At which pressure does W3Si5Ge (Fmm2) reach a mean nearest-neighbour distance of 2.6252 Å, to within 0.0020 Å? This is settled by SevenNet-0 calculations run in SevenNet. Of all possible settings, only 0, 2.5, 5, 7.5 and 10 GPa can be used in a run.

Run 1, at 2.5 GPa, comes out at 2.6160 Å. Current result is too low, and pressure usually brings the atoms closer together. That points to 0 GPa, which comes out at 2.6240 Å. That is within tolerance, so the search stops here.